## Choosing from crystals of three elements on the basis of effective electron mass

The 11 crystals of three elements considered here are calculated one at a time with LDA in GPAW 26.7.0, until one gives an effective electron mass of 0.57 mₑ within 0.02 mₑ. Before these calculations, the structures were relaxed with PBEsol. The following table gives, for each candidate, the band gap as found in earlier calculations.

<table>
<tr><th>candidate</th><th>structure</th><th>band gap (eV)</th></tr>
<tr><td>Ga5In3N8</td><td>Pm</td><td>0.860</td></tr>
<tr><td>Na2ZnSe2</td><td>Ibam</td><td>1.697</td></tr>
<tr><td>TlPbBr3</td><td>cubic perovskite</td><td>1.215</td></tr>
<tr><td>Cs4HgP2</td><td>R-3m</td><td>0.638</td></tr>
<tr><td>Cs2GeCl6</td><td>Fm-3m</td><td>1.973</td></tr>
<tr><td>CdTiO3</td><td>R-3</td><td>2.905</td></tr>
<tr><td>Rb4HgP2</td><td>R-3m</td><td>0.625</td></tr>
<tr><td>BaMg2Sb2</td><td>P-3m1</td><td>0.796</td></tr>
<tr><td>Cd3Te2S</td><td>I-4m2</td><td>0.362</td></tr>
<tr><td>CuAg3S2</td><td>Ibam</td><td>0.724</td></tr>
<tr><td>Mg2GeO4</td><td>spinel</td><td>3.241</td></tr>
</table>

Earlier results for crystals of three elements show that those with a larger band gap mostly have a larger effective electron mass. This guides the choice of candidate.

1. For Ga5In3N8, the first candidate, the effective electron mass comes out at 0.11 mₑ.
2. With the result below the target, Na2ZnSe2 follows, having a band gap of 1.697 eV, which is larger. Its result is 0.17 mₑ.
3. The result falls short of the target. The next candidate is therefore Cs2GeCl6, whose band gap is larger at 1.973 eV, and it yields 0.58 mₑ.

That result is within the tolerance, and this crystal is therefore the one sought.